For AlAs (zinc blende), the transverse speed of sound should reach 2.69 km/s, give or take 0.03 km/s. The setting varied is the share of As replaced by Sb, and each run uses MACE-MPA-0 in MACE 0.3.16. Runs are available only at the following settings: 0, 25, 50, 75 and 100 %.

Starting at 75 %, the calculation gives 2.57 km/s.

Too low so far. To find out which way to move, a second run is done at 25 %, with a result of 2.83 km/s.

Drawing a straight line through the last two results puts the target near 52 %. The closest setting on offer is 50 %, and it gives 2.68 km/s.

That falls within the tolerance, which completes the search in three runs.